For W3MoSe6S2 (Pm), the goal is a volume per atom of 19.466 Å³ within 0.040 Å³, and the strain along [010] under uniaxial stress that gives it is sought through PBE+D3(BJ) calculations in GPAW. The available settings were limited to -1.5, 0, +1.5 and +3 %.

The first run, at +3 %, gives 19.568 Å³.

The value so far is too high. Since stretching a crystal usually gives it more volume, the next setting is 0 %, which gives 19.204 Å³.

A straight line through the last two runs reaches the target at about +2.2 %. The nearest available setting is +1.5 %, which gives 19.390 Å³.

Between +1.5 % and +3 %, two neighbouring settings, the result passes through 19.466 Å³, but neither one lies within the tolerance. The nearest result is 19.390 Å³ for +1.5 %. A straight line between them would reach the target at roughly +2.1 %.